# Which value of the thickness of a film with (11-20) faces gives NaCrS2 (R-3m) the wanted maximum atomic spin moment

We sought the thickness of a film with (11-20) faces at which the maximum atomic spin moment of NaCrS2 (R-3m) reaches 2.69 μB, within 0.01 μB. The maximum atomic spin moment was calculated with PBEsol in the unnamed plane-wave code. Only 3.5, 5.3, 7.1 and 8.8 Å are available as settings for the runs.

The first run, at 3.5 Å, gives 2.51 μB.
The result of the first run was too low. That run used a setting at the end of the range, so only one side was left to search. With 7.1 Å, the value was 2.69 μB.
The result is close enough to 2.69 μB, so no further runs were needed.